Matching a target volume per atom of TiSnS4 (Pc) through adjustment of the biaxial strain in the (001) plane

At which biaxial strain in the (001) plane does the volume per atom of TiSnS4 (Pc) come to 18.492 Å³, within a tolerance of 0.040 Å³? Calculations with LDA, carried out in CP2K, are used to answer this. Runs were possible at -1.2, 0, +1.2 and +2.4 % only, and the discussion below is confined to these settings.

The search begins at +2.4 %, where the result is 18.962 Å³. At +1.2 %, the calculation gives 18.734 Å³. This setting was selected because the preceding value was too high and because stretching a crystal usually gives it more volume. Linear estimation from the two latest runs suggests a setting of about -0.1 %. The nearest available choice, 0 %, is calculated next and yields 18.472 Å³. This is sufficiently close to the target value of 18.492 Å³, and the search ends here.